Which of 10 crystals of space group P-6m2 that contain antimony has a Debye temperature of 179.46 K, within 7.00 K? The Debye temperature is calculated with MACE-MPA-0 in MACE, one candidate at a time.

Earlier calculations give the mean nearest-neighbour distance of each candidate:

```
candidate   mean nearest-neighbour distance (Å)
Fe4Sb2TeSe                               2.5478
InAgSb2                                  2.9555
Ni4Bi3Sb                                 2.6542
Mg14InSb                                 3.1606
TaWSb2                                   2.7559
Zn4Bi3Sb                                 2.7885
Pd4Bi3Sb                                 2.8285
In3Pd8Sb                                 2.7182
Ni2SbAs                                  2.4972
Fe2SbSe                                  2.5150
```

Earlier results for crystals of space group P-6m2 that contain antimony show that those with a larger mean nearest-neighbour distance mostly have a lower Debye temperature. This guides the choice of candidates.

Run 1: In3Pd8Sb, with a Debye temperature of 188.08 K.

Since the value is above the target, the search moves to a larger mean nearest-neighbour distance. TaWSb2, at 2.7559 Å, yields 255.60 K.

The result for TaWSb2 runs against the expected trend. The mean nearest-neighbour distance does not fully determine the outcome. Further candidates follow. Since the value is above the target, the search moves to a larger mean nearest-neighbour distance. InAgSb2, at 2.9555 Å, yields 122.57 K.

A straight line through the two latest results gives a mean nearest-neighbour distance of about 2.8701 Å. Pd4Bi3Sb comes nearest with 2.8285 Å, and its result is 177.37 K.

With 177.37 K, Pd4Bi3Sb meets the target. The search ends after four runs.